Among 9 crystals of space group C2/m, one with a bulk modulus of 175.43 GPa, within 9.00 GPa, was searched for by calculating candidates one by one with PET-OMAD-S in UPET 0.3.1.

Values of the volume per atom from earlier calculations are available for all candidates and are collected in the table below.

```json
[
  {"candidate": "HfWN2", "volume per atom (Å³)": 10.825},
  {"candidate": "ZrTiW2C4", "volume per atom (Å³)": 10.688},
  {"candidate": "CaMgC2N4", "volume per atom (Å³)": 12.480},
  {"candidate": "Pb6Te2SeS3", "volume per atom (Å³)": 28.639},
  {"candidate": "WMoSi4", "volume per atom (Å³)": 13.327},
  {"candidate": "AlGaO3", "volume per atom (Å³)": 10.089},
  {"candidate": "Sc2GaCu3O6", "volume per atom (Å³)": 12.021},
  {"candidate": "Zr2Hf2CN3", "volume per atom (Å³)": 11.794},
  {"candidate": "GaInS3", "volume per atom (Å³)": 21.451}
]
```

Earlier results for crystals of space group C2/m show that those with a larger volume per atom mostly have a lower bulk modulus, and this trend guided the choice of candidates.

The first candidate, CaMgC2N4, gives a bulk modulus of 84.80 GPa.

Being too low, the value calls for a smaller volume per atom. For AlGaO3, with 10.089 Å³, the result is 172.45 GPa.

This crystal is therefore the one sought, and the search ended after two runs.